Below, 12 crystals that contain copper are examined one at a time until one has an elastic constant C11 within 6.00 GPa of 123.52 GPa. Each elastic constant C11 is calculated with PBEsol in the unnamed code. We already have the volume per atom of every candidate from earlier calculations. These values are:

```json
[
  {"candidate": "Zr3Al3Cu2Pt", "structure": "P-62m", "volume per atom (Å³)": 16.63},
  {"candidate": "CuRuMo2", "structure": "P4mm", "volume per atom (Å³)": 13.96},
  {"candidate": "Ni2CuSn", "structure": "Heusler", "volume per atom (Å³)": 12.81},
  {"candidate": "Ta2Al5Cu", "structure": "P4/mmm", "volume per atom (Å³)": 15.37},
  {"candidate": "In2CuBiSe2", "structure": "I-4m2", "volume per atom (Å³)": 28.26},
  {"candidate": "TiAlCu2", "structure": "P4/mmm", "volume per atom (Å³)": 13.36},
  {"candidate": "TiAlCu", "structure": "I4mm", "volume per atom (Å³)": 14.08},
  {"candidate": "CuAgGe2", "structure": "P-3m1", "volume per atom (Å³)": 17.04},
  {"candidate": "In2CuAg", "structure": "P3m1", "volume per atom (Å³)": 19.20},
  {"candidate": "ZrAlCuAg", "structure": "P4mm", "volume per atom (Å³)": 16.14},
  {"candidate": "LiTaCu2S4", "structure": "P-42m", "volume per atom (Å³)": 22.19},
  {"candidate": "AlNiCu", "structure": "I4mm", "volume per atom (Å³)": 11.70}
]
```

Earlier results for crystals that contain copper show that those with a larger volume per atom mostly have a lower elastic constant C11. This guides the choice of the next candidate.

Starting with ZrAlCuAg, we obtain 144.78 GPa.

The value is too high, which points to a larger volume per atom. The next choice, CuAgGe2 at 17.04 Å³, yields 124.62 GPa.

The target of 123.52 GPa is met by CuAgGe2, at 124.62 GPa, after two runs.